### Selecting one of the point defects in crystals that contain nitrogen by its change in volume per atom

We search 10 point defects in crystals that contain nitrogen for a change in volume per atom of 9.89 % within 0.30 %. The change in volume per atom of each candidate is calculated separately with r2SCAN in GPAW 26.7.0. Previous calculations give the distance to the site's neighbours of all candidates. They are shown in the following table.

\begin{tabular}{lrrr}
\hline
candidate & crystal structure & defect & mean distance to neighbours (Å) \\
\hline
AlN & zinc blende & Cd-doped, cell of 54 atoms & 2.148 \\
YSc2N3 & P4/mmm & 16.7\% Se & 2.650 \\
Cu3N & ReO3 type & O-doped, cell of 32 atoms & 1.940 \\
TaNbN2 & P-3m1 & 25\% S & 2.508 \\
Al2In2AsN3 & Pm & 16.7\% O & 1.811 \\
AlIn2N3 & P3m1 & S-doped, cell of 36 atoms & 2.485 \\
Ti4AlN3 & P6\_3/mmc & 16.7\% S & 2.464 \\
InN & wurtzite & As-doped, cell of 36 atoms & 2.497 \\
In4PN3 & Pmm2 & 25\% Hg & 2.337 \\
Zr2HfN3 & I4/mmm & P-doped, cell of 30 atoms & 2.441 \\
\hline
\end{tabular}

For point defects in crystals that contain nitrogen, earlier results link the distance to the site's neighbours to the change in volume per atom. Those with a larger distance to the site's neighbours mostly have a larger change in volume per atom. The search makes use of this trend. The search starts with S-doped AlIn2N3, which gives 3.59 %. Since the value is too low, YSc2N3 with 16.7% Se is taken next for its larger distance to the site's neighbours of 2.650 Å. The result is 14.43 %. Drawing a straight line through the last two results gives a distance to the site's neighbours near 2.581 Å. TaNbN2 with 25% S, with a distance to the site's neighbours of 2.508 Å, is the nearest candidate left and yields 10.01 %. This crystal meets the target within the tolerance. The search is complete.